Our aim is to tune the pressure until the lattice parameter b of ScTaO4 (Cmc2_1) equals 14.70 Å within 0.05 Å, with every step computed using r2SCAN in VASP. The settings available for the runs are limited to 0, 5, 10 and 15 GPa.

A first calculation at 10 GPa returns 14.95 Å. The result up to this point is too high. It is known that pressure usually shortens the lattice parameters, so the setting has to be shifted accordingly, and with 15 GPa the calculation gives 14.70 Å. That is within the tolerance around the target of 14.70 Å, which brings the search to an end.